**Finding a crystal with a given band gap among crystals of space group P3m1**

Which of 9 crystals of space group P3m1 has a band gap of 1.884 eV, to within 0.080 eV? Calculations with revPBE in FLEUR, one candidate at a time, answer this. For the structures, we used geometries relaxed with PBEsol.

The following table lists the candidates together with their mean atomic mass, known beforehand.

| candidate | mean atomic mass (u) |
|---|---|
| HfCrCN | 64.1 |
| Mg4TeSe3 | 57.7 |
| Zn2HgTe2S | 103.1 |
| HfWCN | 97.1 |
| Cd4Te2SeS | 102.0 |
| MgZnO2 | 30.4 |
| HfMoCN | 75.1 |
| CsTiTlF6 | 55.5 |
| AlIn2As2P | 72.9 |

Previous results for crystals of space group P3m1 point to a trend: a higher mean atomic mass mostly comes with a smaller band gap. The search follows this trend.

1. The search begins with HfCrCN, giving 0.000 eV.
2. This is below the target, so we move to a crystal with a lower mean atomic mass, namely MgZnO2 (30.4 u), which gives 1.900 eV.

This crystal is the one sought, which ends the search after two runs.